Finding the biaxial strain in the (11-20) plane that gives WO3 (P6/mmm) a chosen band gap

We want to know at which biaxial strain in the (11-20) plane the band gap of WO3 (P6/mmm) comes to 0.587 eV, allowing a deviation of 0.004 eV. Calculations with PBEsol in VASP give the answer. The set of allowed settings is limited to -1, 0, +1 and +2 %.

The search begins with a run at 0 %, which gives 0.576 eV.

This is too low, and a single run does not show which way to go. So a second run is made at -1 %. It gives 0.588 eV.

This is within the tolerance, so the search ends after two runs.